The question is which strain along [0001] under uniaxial stress brings the minimum direct gap of GaInS2 (P-6m2) to 0.827 eV, within 0.020 eV. It is answered with PBE+D3(BJ) in VASP 6.6.1. Values are available at -3, -1.5, 0, +1.5 and +3 %. Other settings have no entries.

We start at 0 %. This gives 1.048 eV. The result is above the target. A second run at +3 % shows the direction. It gives 1.240 eV. By a straight line through the last two points, the target lies at about −3.5 %. Nearest setting: −3 %. Result: 0.832 eV. The target is met within the tolerance. The search ends after three runs.